**Screening point defects in crystals that contain oxygen for a target change in volume per atom**

Among 9 point defects in crystals that contain oxygen, we seek one whose change in volume per atom equals −1.991 % within 0.300 %, evaluating the candidates one after another with PBE in VASP 6.6.1.

The table below gives the distance to the site's neighbours of each candidate, taken from earlier calculations.

```
candidate  crystal structure                      defect  mean distance to neighbours (Å)
MgZn4CuO6               P3m1                    8.33% Al                            1.816
GeSn3O8                 Immm  Cl-doped, cell of 24 atoms                            2.443
MgSiO3                   R32  Sn-doped, cell of 40 atoms                            2.063
CaCd5O6                 C2/m   S-doped, cell of 24 atoms                            2.577
WSiGe2O8                Immm                     6.25% N                            1.890
TiFeO3                   R3c  Pb-doped, cell of 40 atoms                            2.418
CsLiSO4                 P6_3  Rb-doped, cell of 28 atoms                            3.158
SnSiO4                C222_1  Ge-doped, cell of 24 atoms                            1.758
ZrO2                    C2/m                     8.33% Y                            2.263
```

For point defects in crystals that contain oxygen, earlier results indicate that the change in volume per atom is mostly larger where the distance to the site's neighbours is larger, and the search made use of this. For the first candidate, WSiGe2O8 with 6.25% N, the calculation gives −0.057 %. Since the result lies above the target, we turn to a crystal with a smaller distance to the site's neighbours, namely Ge-doped SnSiO4 (1.758 Å), which yields −2.720 %. The straight line through the last two points reaches the target at a distance to the site's neighbours near 1.794 Å, and MgZn4CuO6 with 8.33% Al, whose distance to the site's neighbours of 1.816 Å is closest among those left, yields −0.339 %. The guiding rule, applied to the results gathered so far, narrows the distance to the site's neighbours of the wanted crystal to the range from 1.758 Å to 1.816 Å. None of the candidates left to try falls within it, so the screening stops short of its aim, the nearest value being the −2.720 % found for Ge-doped SnSiO4.